Goal: among 14 point defects in crystals that contain boron, find one with a change in volume per atom of 1.111 % within 0.200 %. Each candidate is calculated in turn with r2SCAN+D3(BJ) using the unnamed code.

Earlier calculations give the distance to the site's neighbours of each candidate:

```
candidate	crystal structure	defect	mean distance to neighbours (Å)
SiB3	Imma	Bi-doped, cell of 64 atoms	2.1997
GaB5As6	Cm	Ge-doped, cell of 36 atoms	2.0798
InB2N3	P3m1	Zn-doped, cell of 48 atoms	1.9580
Ru2B3	P6_3/mmc	Ga-doped, cell of 40 atoms	2.3242
ThB2C	R-3m	N-doped, cell of 24 atoms	1.4610
TiNbB2	Amm2	Mg-doped, cell of 28 atoms	2.4571
BP	wurtzite	Hg-doped, cell of 72 atoms	2.3086
AlB2PN2	Cm	8.33% O	1.4188
Al3B2AsP4	R3m	O-doped, cell of 40 atoms	2.2629
Ta3B4	Immm	F-doped, cell of 35 atoms	2.1524
AgBC4N4	P-43m	P-doped, cell of 40 atoms	1.5367
AlMoB	Cmcm	Cl-doped, cell of 30 atoms	2.1608
BaGeB2O6	R-3	7.14% Al	1.7742
CuBS2	I-42d	Cd-doped, cell of 40 atoms	2.4499
```

Guiding the choice is a trend from earlier results for point defects in crystals that contain boron: those with a larger distance to the site's neighbours mostly have a larger change in volume per atom.

With N-doped ThB2C as the starting point, the result is -1.262 %. That is too low, so a crystal with a larger distance to the site's neighbours is next: BaGeB2O6 with 7.14% Al, whose distance to the site's neighbours is 1.7742 Å. It gives 1.107 %. With a result matching 1.111 %, this crystal is the one looked for. It took two runs.